Using GPAW with GLLB-SC, we go through 12 crystals of two elements, one at a time, to find an effective hole mass of 1.04 mₑ within 0.03 mₑ. We took structures that had already been relaxed with r2SCAN.

For each candidate, the minimum direct gap is known from earlier calculations and appears below.

<table>
<tr><th>candidate</th><th>structure</th><th>minimum direct gap (eV)</th></tr>
<tr><td>RbI</td><td>CsCl type</td><td>6.718</td></tr>
<tr><td>AuF</td><td>I4_1/amd</td><td>1.236</td></tr>
<tr><td>Si9Ge</td><td>I-4</td><td>1.691</td></tr>
<tr><td>SrI2</td><td>fluorite</td><td>5.624</td></tr>
<tr><td>BeSe</td><td>P4_2/mnm</td><td>5.105</td></tr>
<tr><td>ZnS</td><td>P3m1</td><td>3.670</td></tr>
<tr><td>Si9C</td><td>I-4</td><td>1.691</td></tr>
<tr><td>Li3Sb</td><td>P6_3/mmc</td><td>2.673</td></tr>
<tr><td>MgO</td><td>rock salt</td><td>8.398</td></tr>
<tr><td>BN</td><td>zinc blende</td><td>11.339</td></tr>
<tr><td>PbTe</td><td>rock salt</td><td>1.513</td></tr>
<tr><td>InBr</td><td>Cmcm</td><td>2.216</td></tr>
</table>

Earlier results for crystals of two elements show that those with a larger minimum direct gap mostly have a larger effective hole mass. We use this to guide the choice.

For SrI2, the first candidate, we obtain 0.69 mₑ. With the result below the target, the next choice is MgO, which has a larger minimum direct gap of 8.398 eV. Its result is 1.06 mₑ. That matches the target of 1.04 mₑ, so this is the crystal we were looking for, found after two runs.